The goal is a crystal with a band gap of 3.86 eV, within 0.20 eV, from among 13 crystals that contain sodium. Each candidate is computed separately using PBE+D3(BJ) in VASP.

The table lists the volume per atom of each candidate, taken from earlier calculations.

```
candidate,volume per atom (Å³)
K16Na (Pmm2),67.3
NaF (rock salt),12.3
NaI4 (C2/m),40.5
NaH (rock salt),13.1
NaI4 (P4/mmm),40.1
Na3TeH (Pm-3m),20.0
NaCl (rock salt),21.8
NaI (Cmmm),33.2
NaCl (CsCl type),20.3
NaH (CsCl type),12.2
Na2F (CdI2 type),18.9
Na3HSe (Pm-3m),17.5
NaSe4 (Pmmm),24.2
```

For crystals that contain sodium, earlier results indicate that the band gap is mostly smaller where the volume per atom is larger. This serves as a guide.

K16Na is calculated first and gives a band gap of 0.00 eV.

This is too low, so a crystal with a smaller volume per atom is next: NaI4 (P4/mmm), with 40.1 Å³. It gives 0.00 eV.

The result falls short of the target. The next candidate should have a smaller volume per atom, and NaH (rock salt), at 13.1 Å³, is chosen. It yields 3.88 eV.

This is the crystal sought. The search ends after three runs.